Locating the pressure at which NaPTeSe (P3m1) attains a given mean nearest-neighbour distance

For NaPTeSe (P3m1), the question is which pressure brings the mean nearest-neighbour distance to 2.484 Å, within 0.004 Å. This is answered by calculations with PBEsol in GPAW 26.7.0. Runs are limited to 0, 1.5, 3 and 4.5 GPa, and no intermediate settings are available.

Starting at 0 GPa, we obtain 2.563 Å. So far the value is too high. It is known that pressure usually brings the atoms closer together. The search therefore moves to 1.5 GPa, which gives 2.531 Å. A linear estimate from the last two results places the target near 3.7 GPa. We therefore run at 3 GPa, the closest available setting, and obtain 2.506 Å. The last two results define a straight line that meets the target at about 4.3 GPa. At 4.5 GPa, the nearest setting available, the value is 2.485 Å. The deviation from the target is now within the tolerance. In all, four runs were made.